A survey of crystals that contain arsenic for a target minimum optical phonon frequency

There are 9 crystals that contain arsenic to choose from, and the aim is a minimum optical phonon frequency of 297.1 cm⁻¹, within 2.0 cm⁻¹. Each candidate's minimum optical phonon frequency is computed separately at the SG4 level in VASP. The table below lists the mean nearest-neighbour distance of each candidate, taken from calculations carried out previously.

```
candidate,structure,mean nearest-neighbour distance (Å)
InCdAsTe,R3m,2.67
Ga2In5As7,R3m,2.55
Ga3InAs4,P-43m,2.48
Al2SbAs,R3m,2.51
Al4GaAs3N2,I-4m2,2.21
Al4GaAs3P2,I-4m2,2.41
Al4GaSb2As3,I-4m2,2.52
AlTlAsP,R3m,2.44
B2AsN,P-4m2,1.77
```

The choice is guided by earlier results for crystals that contain arsenic, in which the minimum optical phonon frequency is mostly lower where the mean nearest-neighbour distance is larger.

First in line is Ga2In5As7, with a calculated minimum optical phonon frequency of 24.9 cm⁻¹.

As the result falls short of the target, the next candidate should have a smaller mean nearest-neighbour distance. B2AsN, with 1.77 Å, yields 296.8 cm⁻¹.

The target of 297.1 cm⁻¹ is matched to within the tolerance, and the search among the crystals stops here.